Sought is the share of S replaced by Se at which AgGaS2 (I-42d) has a mean nearest-neighbour distance of 2.4815 Å, within 0.0060 Å. Calculations with PET-MAD-S 1.6 in UPET are used. The settings available for runs are limited to 0, 25, 50, 75 and 100 %.

The calculation at 75 % yields 2.4046 Å.

The value is too low. To find which way to go, a run at 25 % is made, giving 2.3720 Å.

The last step went the wrong way, so 100 %, on the other side, is tried next. It gives 2.4807 Å.

The target of 2.4815 Å is thus met within the tolerance, and the search is concluded after three runs.

A complete list of the runs, in chronological order, is given below.

\begin{tabular}{lr}
\hline
share replaced (\%) & mean nearest-neighbour distance (Å) \\
\hline
75 & 2.4046 \\
25 & 2.3720 \\
100 & 2.4807 \\
\hline
\end{tabular}